Using LDA in CP2K, I searched for the thickness of a hydrogen-capped film with (110) faces at which the calculated minimum direct gap of SiGe (zinc blende) equals 0.771 eV to within 0.030 eV. I took the crystal structures from earlier relaxations performed with PBEsol. Calculations can be carried out only at the following settings: 3.9, 9.8, 15.7 and 21.5 Å.

I began at 9.8 Å and obtained 1.092 eV. The result is too high, but one point cannot show the direction of change, so I added a run at 21.5 Å. This gave 0.792 eV. The result agrees with the target within the tolerance, and the search was complete after two runs.